Finding a crystal with a chosen volume per atom among crystals of space group P3m1

Which of these 10 crystals of space group P3m1 has a volume per atom of 25.73 Å³, within 0.30 Å³? We calculate the volume per atom for one candidate at a time, using Stillinger-Weber in LAMMPS 22 Jul 2025. Here is the mean atomic mass of each candidate, which is already known:

| candidate | mean atomic mass (u) |
|---|---|
| Zn3CdTe4 | 102 |
| Cd3HgTe2S2 | 107 |
| Cd5Hg3SeS7 | 92 |
| Zn4Te2SeS | 78 |
| Zn2TeS | 73 |
| ZnCdTe2 | 108 |
| Cd8TeSe4S3 | 90 |
| Cd2HgTe2Se | 127 |
| Cd3HgTe3S | 119 |
| Zn3CdTe3Se | 96 |

Here is a helpful pattern from earlier results: among crystals of space group P3m1, the mean atomic mass and the volume per atom mostly rise together. So we let the mean atomic mass guide our choice. The first candidate is Cd2HgTe2Se, which gives 31.69 Å³. That is too high, so next we try a crystal with a lower mean atomic mass: Cd8TeSe4S3, whose mean atomic mass is 90 u. It gives 27.30 Å³. A linear estimate based on the last two results points to a mean atomic mass of about 77 u. We pick Zn4Te2SeS, whose mean atomic mass of 78 u is nearest among the remaining crystals, and get 24.93 Å³. This search ends without finding the crystal we wanted. According to the results so far and the rule we used to choose candidates, its mean atomic mass should lie between 78 u and 90 u. None of the untried candidates has a mean atomic mass in that range. Over all three runs, the closest result was the one for Zn4Te2SeS, at 24.93 Å³.